For VCoSi (half-Heusler), which strain along [001] under uniaxial stress gives a minimum direct gap of 0.91 eV, within 0.01 eV? I find out by running PBE calculations in GPAW 26.7.0. For this exercise, runs are possible at 0, +1, +2 and +3 % only.

My first run, at +3 %, gives 0.89 eV.
Too low on the first run, at a setting that cannot be pushed further: so the remaining candidates all lie on one side. The next run uses +1 % and gives 1.01 eV.
With the target between the results at +1 % and +3 %, I go to +2 % next and obtain 0.95 eV.
The target of 0.91 eV falls between the results of the neighbouring settings +2 % and +3 %, and neither lies within the tolerance. So I end without a match and note +3 % as the closest, with 0.89 eV. Drawing a straight line between the two results, I estimate about +2.7 %.